The thickness of a film with (110) faces is varied until the minimum direct gap of ZnSe (zinc blende) lies within 0.04 eV of 1.83 eV. The minimum direct gap is obtained with PBE in VASP 6.6.1. Only the settings 4.1, 8.1, 12.2 and 16.2 Å are available for calculation.

The first run, at 16.2 Å, gives 1.53 eV. At the starting setting, which lies at one end of the range, the value came out too low. All remaining candidates lie on one side of this setting. Of these, 12.2 Å was run next. Its result is 1.65 eV. The change was in the right direction but too small. A run further on, at 8.1 Å, gives 1.85 eV. This result matches the target of 1.83 eV within the tolerance. The search ends here, after three runs.

The runs described above are summarized below in the order in which they were performed.

| thickness (Å) | minimum direct gap (eV) |
|---|---|
| 16.2 | 1.53 |
| 12.2 | 1.65 |
| 8.1 | 1.85 |